This search fixes the thickness of a film with (001) faces for which NiSi (P2_13) reaches a mean nearest-neighbour distance of 2.3084 Å, give or take 0.0004 Å. Calculations: PBEsol, the unnamed code. The only settings we can calculate are 4.5, 6.7, 8.9 and 11.2 Å.

The run at 8.9 Å gives 2.3076 Å. Too low so far, and the direction is unclear from a single run. We add a run at 11.2 Å: 2.3086 Å. The value is close enough to 2.3084 Å, so the search closes after two runs.